A crystal with a chosen electron affinity, picked from films that contain sodium

Among 10 films that contain sodium, which one has an electron affinity of 1.8 eV, within 0.1 eV? HSE06@PBE calculations in GPAW 26.7.0 are run for one candidate at a time. Structures were relaxed with PBEsol before these calculations.

The band gap of each candidate is known from earlier calculations. The table lists them.

```
candidate       crystal structure                     film  band gap (eV)
Na5Br2Cl3(100)               C2/m                    9.1 Å            5.6
NaLiAl2O4(010)               C2/m                    7.1 Å            4.8
NaBiSeS(11-20)                R3m                    4.1 Å            2.9
Na2Zn2S3(010)              P2_1/c                    7.1 Å            3.5
Na2O(111)            antifluorite                    9.6 Å            3.0
Na3LiS4(11-20)              P-6m2                   10.8 Å            2.2
Na3Ag2I5(110)                   –  11 Å, Ag at the surface            2.8
NaLiCl2(11-20)               R-3m                   11.3 Å            6.0
NaZnF3(001)                  Pnma                   10.8 Å            6.2
NaF(001)                rock salt                    9.3 Å            7.7
```

For films that contain sodium, earlier results indicate that the electron affinity is mostly smaller where the band gap is larger. The search uses this to decide which candidate to try.

The first candidate is NaBiSeS(11-20). Its electron affinity is 2.5 eV. Too high, so the search moves to a larger band gap. NaLiAl2O4(010) has 4.8 eV and gives 1.8 eV. That matches 1.8 eV. Search done after two runs.